We ask at which share of Se replaced by S the formation energy of VCu3Se4 (P-43m) reaches -0.73 eV/atom, within 0.01 eV/atom, and answer this with r2SCAN calculations in VASP. Runs are available at 0, 25, 50, 75 and 100 % and at no other settings.

Beginning at 25 %, we find -0.62 eV/atom. This is too high, and a single run does not tell us which way to go, so we made a second run at 0 %. It gives -0.58 eV/atom. The linear estimate based on the last two runs is about 94 %. Running at 100 %, the nearest setting on offer, gives -0.73 eV/atom. That result lies within the tolerance, and no further runs were needed. The search took three runs in total.